Using PET-MAD-S 1.6 in UPET, we look for the pressure at which AlCuAgPt (Pmmm) has a lattice parameter c of 4.08 Å, give or take 0.01 Å. The workflow supports runs at 0, 3, 6 and 9 GPa and at no other settings.

To begin with, we calculate at 0 GPa and get 4.11 Å.
So far the result is too high. We know that pressure usually shortens the lattice parameters, and that points the search toward 3 GPa. The run with 3 GPa gave 4.08 Å.
That is inside the tolerance for a target of 4.08 Å, so we stop after two runs.